Setting the electron affinity of Cd2Hg2Te3Se (P3m1) through the thickness of a film with (11-20) faces

Calculations with PBEsol in VASP are used to find the thickness of a film with (11-20) faces that brings the electron affinity of Cd2Hg2Te3Se (P3m1) to 4.267 eV, within 0.040 eV. Calculations are available only at the following settings: 4.5, 6.8, 9.1 and 11.3 Å.

The run at 4.5 Å comes first and gives 3.616 eV.
Because the first setting lay at the limit of the range and the value came out too low, only one side is left to search. The run at 6.8 Å gives 4.076 eV.
The direction was right and the distance too short. At 9.1 Å, the value is 4.258 eV.
This is within the tolerance, which ends the search after three runs.